For SiC (P-6m2), the aim is a Young's modulus of 146.5 GPa within 0.6 GPa, reached by varying the strain along [11-20] under uniaxial stress. The runs use rev-vdW-DF2 in Quantum ESPRESSO. Runs can be carried out at -3, -2, -1 and 0 %, and at no other setting.

The search begins at −3 %, where the result is 138.8 GPa. The value from the first run, made at the end of the available range, is too low. The search accordingly moves to the settings that remain on one side, beginning with −2 %, which gives 146.2 GPa. This value lies within the tolerance of the target, so the search stops here.